Calculations with VASP 6.6.1 at the PBEsol level are used to find the strain along [1-100] under uniaxial stress at which ZnSiN2 (R-3m) has a uniaxial stress of -6.9 GPa ± 1.0 GPa. No runs are provided outside the set -3, -1.5, +1.5 and +3 %.

At -3 %, the first calculation yields -16.2 GPa.

The current value is too low. Since more stretching needs more tensile stress, the next setting is -1.5 %, which gives -7.4 GPa.

The result matches -6.9 GPa within the tolerance. The search ends after two runs.